At what biaxial strain in the (0001) plane does the strain normal to the plane of GaAlN2 (P3m1) come to 0.393 %, give or take 0.090 %? This search answers the question with PET-OMat-S calculations run in UPET. Runs are available at -2, -1, +1 and +2 % and at no other settings.

At +2 %, the starting point, the calculation yields -0.903 %. The value obtained so far is too low. Since a crystal that is stretched in a plane usually gets thinner across it, the next run uses -1 %, which gives 0.431 %. With this result inside the tolerance, we stop after two runs.